Calculations with PBEsol in Quantum ESPRESSO 7.5 serve to find the strain along [001] under uniaxial stress that brings the band gap of BAs (zinc blende) to 0.89 eV, to within 0.01 eV. Calculations are available only at 0, +0.8, +1.6 and +2.4 %, so the answer must be chosen from these settings.

Starting at 0 % gives 1.09 eV. A value above the target at the extreme first setting leaves only the settings on one side. Of these, +0.8 % comes next and yields 1.02 eV. The last two points, joined by a straight line, meet the target at roughly +2.29 %. The closest available setting is +2.4 %, with a result of 0.89 eV. At +2.4 %, the result of 0.89 eV is close enough to 0.89 eV. In total the search took three runs.